For ZrHf3O8 (P-42m), the question is which strain along [001] under uniaxial stress brings the volume per atom to 10.925 Å³, within 0.010 Å³. This is answered by calculations with PET-OMat-S+D3(BJ) in UPET. Runs are limited to -3, -2, -1 and 0 %, and no intermediate settings are available.

A first calculation is made at −3 % and gives 10.831 Å³. Physically, stretching a crystal usually gives it more volume. As the value so far is too low, the next run was made with −1 %, which yields 11.006 Å³. A linear estimate from the last two results places the target near −1.9 %. We therefore run at −2 %, the closest available setting, and obtain 10.918 Å³. With this, the target of 10.925 Å³ is met within the tolerance, and the search stops here.